Search over the pressure for Hg2PbP2 (P-4m2), target lattice parameter c 7.72 Å, tolerance 0.01 Å. Method PET-MAD-S 1.6, program UPET 0.3.1. Settings that can be run are limited to 0, 1.5, 3 and 6 GPa.

At 0 GPa the first run gives 7.92 Å. With the value too high, 3 GPa is taken next, since pressure usually shortens the lattice parameters. Obtained: 7.82 Å. Straight-line estimate: 6.0 GPa. Next run at the nearest available setting, 6 GPa. Result 7.72 Å. The target was 7.72 Å, and this result is within tolerance. Done.